Screening crystals of space group Immm for a desired net spin moment per atom outside the frozen 4f shells

Among 12 crystals of space group Immm, a crystal is sought whose net spin moment per atom outside the frozen 4f shells is 1.14 μB, within 0.06 μB. Each candidate is calculated in turn with PBE, using VASP 6.6.1. The table below lists the volume per atom for each candidate, taken from earlier calculations.

\begin{tabular}{lr}
\hline
candidate & volume per atom (Å³) \\
\hline
DyFe6Ni4Si2 & 12.45 \\
Tm3Fe4Si4 & 15.87 \\
Sm6InCo2 & 26.73 \\
Ho3Fe6Sn5 & 19.19 \\
TbFe10Re2 & 13.14 \\
Tb2HoNi4Ge4 & 16.89 \\
Dy3Mn2Sn9 & 25.31 \\
TbGa6Fe6 & 14.27 \\
Tm3Mn4Si4 & 16.46 \\
PrTmFe2Si4 & 16.95 \\
ErZr2V3Si6 & 16.08 \\
LaHoMn2Co8 & 14.69 \\
\hline
\end{tabular}

Previous calculations on crystals of space group Immm show a tendency for the net spin moment per atom outside the frozen 4f shells to be smaller when the volume per atom is larger, and this informs the selection. Starting with TbGa6Fe6, the result is 0.84 μB. The value lies below the target. The next candidate has a smaller volume per atom: DyFe6Ni4Si2, at 12.45 Å³, which gives 1.15 μB. This crystal fulfils the requirement. No further candidates are examined.